### Searching point defects in crystals that contain selenium for a target change in volume per atom

Among 13 point defects in crystals that contain selenium, we look for a change in volume per atom of -0.91 % within 0.10 %, computing each candidate with PBE+D3(BJ) in GPAW. We take the distance to the site's neighbours of each candidate from earlier calculations and collect it in the table below.

```json
[
  {"candidate": "WSe2", "crystal structure": "P6_3/mmc", "defect": "P-doped, cell of 24 atoms", "mean distance to neighbours (Å)": 2.41},
  {"candidate": "WTeSe", "crystal structure": "P6_3mc", "defect": "Cl-doped, cell of 24 atoms", "mean distance to neighbours (Å)": 2.50},
  {"candidate": "ZrSn3Se4S4", "crystal structure": "P3m1", "defect": "Bi-doped, cell of 36 atoms", "mean distance to neighbours (Å)": 3.02},
  {"candidate": "Pt2TeSe2S", "crystal structure": "Pm", "defect": "25% Bi", "mean distance to neighbours (Å)": 2.75},
  {"candidate": "SnSeS", "crystal structure": "P-3m1", "defect": "As-doped, cell of 24 atoms", "mean distance to neighbours (Å)": 2.74},
  {"candidate": "BiSe", "crystal structure": "P-3m1", "defect": "Sb-doped, cell of 36 atoms", "mean distance to neighbours (Å)": 2.92},
  {"candidate": "Al2Se2BrCl", "crystal structure": "Pmm2", "defect": "Te-doped, −1.2% biaxial strain in the (001) plane, cell of 24 atoms", "mean distance to neighbours (Å)": 2.62},
  {"candidate": "W2SeS3", "crystal structure": "P3m1", "defect": "12.5% V", "mean distance to neighbours (Å)": 2.36},
  {"candidate": "W3MoSe3S5", "crystal structure": "Cm", "defect": "As-doped, cell of 24 atoms", "mean distance to neighbours (Å)": 2.54},
  {"candidate": "W3MoTe4Se4", "crystal structure": "Pmm2", "defect": "As-doped, cell of 24 atoms", "mean distance to neighbours (Å)": 2.54},
  {"candidate": "Ga2Tl2TeSe3", "crystal structure": "P3m1", "defect": "12.5% Mg", "mean distance to neighbours (Å)": 2.72},
  {"candidate": "GaIn3Se2S2", "crystal structure": "P3m1", "defect": "Al-doped, −3% biaxial strain in the (0001) plane, cell of 32 atoms", "mean distance to neighbours (Å)": 2.49},
  {"candidate": "Mo2TeSe3", "crystal structure": "P3m1", "defect": "Bi-doped, cell of 24 atoms", "mean distance to neighbours (Å)": 2.84}
]
```

Among point defects in crystals that contain selenium, a larger distance to the site's neighbours mostly goes with a larger change in volume per atom, according to earlier results. We use this to pick the next candidate.

We start with Bi-doped Mo2TeSe3. The calculation gives 1.47 %. The result lies above the target. We move to a smaller distance to the site's neighbours and choose As-doped W3MoSe3S5 (2.54 Å), which yields -0.93 %. The result lies within the tolerance. We take this crystal as the answer and end the search.